The search looks among 10 crystals of two elements for one with a bulk modulus of 77.40 GPa, to within 7.00 GPa. Candidates are calculated one after the other with r2SCAN in the unnamed code. The candidates and their volume per atom, as found in earlier calculations, are as follows.

```
candidate	volume per atom (Å³)
ZrAg (P4/nmm)	20.0
MoB2 (P6/mmm)	8.7
Ta2Ni (I4/mcm)	15.5
HfSe2 (P2_1/c)	23.3
SnTe (rock salt)	32.3
NbMo (P4/mmm)	16.7
YPt3 (Cu3Au type)	17.2
CdAs2 (I4_122)	25.4
MnAu (CsCl type)	16.6
Ta2Nb3 (R-3m)	18.0
```

The choice is guided by a trend seen in earlier results for crystals of two elements: those with a larger volume per atom mostly show a lower bulk modulus.

1. Starting with MnAu, the bulk modulus comes out at 121.87 GPa.
2. Too high, so ZrAg is tried next, with a larger volume per atom of 20.0 Å³. Its result is 115.16 GPa.
3. Since the value is too high, the search turns to a larger volume per atom, choosing HfSe2 (23.3 Å³). It gives 64.31 GPa.

The search ended without a match. Judging by the results so far and the rule that guided the search, the wanted crystal should have a volume per atom between 20.0 Å³ and 23.3 Å³, but none of the untried candidates falls in that range. The closest result was that of HfSe2, at 64.31 GPa.